What pressure gives Mg3H4Se5 (P-3m1) the lattice parameter a we are after

The aim was a lattice parameter a of 3.96 Å for Mg3H4Se5 (P-3m1), within 0.01 Å, by adjusting the pressure. All runs were PBE+D3(BJ) calculations in VASP 6.6.1. I should mention that I'm limited to 0, 2, 4 and 6 GPa, and runs at any other setting aren't possible.

At 0 GPa, the starting point, the result was 4.06 Å.

So far the value had come out too high. As pressure usually shortens the lattice parameters, the sensible next step was 4 GPa, and that run gave 3.96 Å.

That falls within the tolerance, so no further runs were needed.